Calculations with PBEsol, performed in VASP, are used to determine the biaxial strain in its plane at which the mean nearest-neighbour distance of SnO (single layer) equals 2.266 Å to within 0.002 Å. Within this study, a crystal can be evaluated at 0, +1, +2 and +4 % only.

The first run, at 0 %, gives 2.228 Å.
The result up to this point is too low. Given that stretching a crystal usually moves its atoms apart, the setting +1 % is examined next. It gives 2.237 Å.
The last two results, joined by a straight line, point to about +4.2 %. Calculation at the nearest available setting, +4 %, returns 2.266 Å.
With this result inside the tolerance, the search is complete after three runs.

The table that follows lists each of the runs described above, ordered as they were performed.

```
strain (%)  mean nearest-neighbour distance (Å)
0                                         2.228
1                                         2.237
4                                         2.266
```